We look for the thickness of a film with (010) faces that brings the ionisation energy of Ge2TeSe (Cm) to 5.239 eV, to within 0.010 eV, calculating with r2SCAN in GPAW. The settings available for the runs were 6.1, 8.1, 10.1 and 12.1 Å, and no others.

The search begins at 10.1 Å, with a result of 5.057 eV. The value is below the target. With only one run we cannot tell which direction helps, so we try 8.1 Å as well, which gives 5.085 eV. The step helped but fell short, so we push on to 6.1 Å. The result is 5.236 eV. Since the result now agrees with the target within the tolerance, no further runs are needed.